We have 11 crystals of space group P3m1 and want one whose formation energy is -0.18 eV/atom, give or take 0.04 eV/atom. The formation energy is calculated with PBE+D3(BJ) in GPAW, one candidate at a time.

The table below collects the mean nearest-neighbour distance of each candidate, taken from earlier calculations.

| candidate | mean nearest-neighbour distance (Å) |
|---|---|
| ScAlO3 | 1.88 |
| PtSnTe2SeS | 2.69 |
| V2TeSe2S | 2.47 |
| Bi3Sb3Te4Se2 | 2.99 |
| ZnBeS2 | 2.15 |
| TiMo2Se3S3 | 2.45 |
| W3MoSe2S6 | 2.43 |
| Sn4Te2Se3S3 | 2.77 |
| Ga3SbP2 | 2.42 |
| ScInSe3 | 2.60 |
| Li2CuBr2Cl | 2.60 |

We lean on earlier results for crystals of space group P3m1, in which a larger mean nearest-neighbour distance mostly goes together with a higher formation energy.

The first candidate is ZnBeS2, and it gives -0.96 eV/atom. Since we fell short, the next candidate is Ga3SbP2, whose mean nearest-neighbour distance is larger at 2.42 Å. It comes out at -0.23 eV/atom. A linear estimate from the last two results points to a mean nearest-neighbour distance near 2.44 Å. The nearest remaining candidate is W3MoSe2S6 (2.43 Å), which gives -0.87 eV/atom. For W3MoSe2S6 the result moved away from the target, which shows that the mean nearest-neighbour distance alone does not settle it. The search continues. Since we fell short, the next candidate is PtSnTe2SeS, whose mean nearest-neighbour distance is larger at 2.69 Å. It comes out at -0.31 eV/atom. Drawing a straight line through the two latest results, the target should sit at a mean nearest-neighbour distance of roughly 2.75 Å. Among those left, Sn4Te2Se3S3 is nearest at 2.77 Å. Its result is -0.16 eV/atom. This is the one we were looking for, found after five runs.